### Finding the biaxial strain in the (0001) plane that gives GaAs (wurtzite) a chosen density

We want the density of GaAs (wurtzite) at 5.36 g/cm³, within 0.01 g/cm³. Calculations with Tersoff in LAMMPS 22 Jul 2025 tell us which biaxial strain in the (0001) plane achieves this. We treat the settings as a discrete list: -1.5, -0.75, 0, +0.75 and +1.5 %. A run at any value outside this list is not possible.

We start with 0 % and obtain 5.32 g/cm³. The value so far is too low. Since stretching a crystal usually lowers its density, we move to -1.5 %, which gives 5.42 g/cm³. The last two runs, joined by a straight line, put the target at about -0.60 %. We take -0.75 % as the nearest setting and find 5.37 g/cm³. That value lies close enough to the target, 5.36 g/cm³, and we stop after three runs.